The question here is at which biaxial strain in the (11-20) plane the volume per atom of Mg3HgSe2S2 (P3m1) reaches 24.75 Å³, within 0.03 Å³. I answered it with r2SCAN calculations in VASP. I should say that runs are possible at -3, -2, -1 and 0 % and at nothing in between.

The first run, at 0 %, gave 25.23 Å³.

The value so far is too high. Since stretching a crystal usually gives it more volume, the next setting belongs on the side that corrects this, so I tried -1 %, which gives 24.99 Å³.

Drawing a straight line through the last two results puts the target at roughly -2.0 %. The closest setting I could use was -2 %, and it gave 24.77 Å³.

That meets the target within the tolerance, so there was no need to go further. In all, the search used three runs.